At which biaxial strain in its plane does the work function of TaWTe4 (single layer) come to 4.977 eV, within 0.006 eV? We answer this with PBEsol calculations in GPAW 26.7.0. The workflow supports runs at -2, -1, 0, +1 and +2 % and at no other settings.

The first run, at 0 %, gives 4.964 eV. We are below the target but do not yet know which way to go, so we also run at -1 %. That gives 4.918 eV. The last step went the wrong way, so we go to the other side, to +1 %. That gives 4.992 eV. The target of 4.977 eV lies between the results for 0 % and +1 %, which are neighbouring settings, but neither is within the tolerance. The closer one is 0 %, with 4.964 eV. A straight line between the two results reaches the target at about +0.5 %.